## Searching crystals that contain cadmium for one with the wanted minimum direct gap

My goal was to find, among 10 crystals that contain cadmium, one whose minimum direct gap comes to 1.4 eV within 0.2 eV. I ran HSE06@PBE calculations in GPAW 26.7.0 for one candidate at a time. Before these calculations I had relaxed the crystal structures with PBEsol.

These are the candidates, each with its known mean atomic mass:

```
candidate    structure  mean atomic mass (u)
ZnAl3GaCdO8        R3m                    33
MgCd2Se3          P3m1                    81
Cs2CdSe2O6        R-3m                    57
MgCd3Sn4O8        P3m1                    60
Cd2HgF6           Immm                    60
Cd3HgS4           P3m1                    83
MgCd2S3           Imm2                    58
ZnCd2F6           Immm                    45
Zn3CdSe2S2        P3m1                    66
MgCdSn2O6           R3                    47
```

Earlier results for crystals that contain cadmium show that those with a higher mean atomic mass mostly have a smaller minimum direct gap, so I used that to guide my choice. I began with Cd2HgF6 and found a minimum direct gap of 4.0 eV. That was too high. I tried Cd3HgS4 next, with a mean atomic mass of 83 u, which is higher, and found 1.3 eV. So this is the crystal I was looking for, and I stopped after two runs.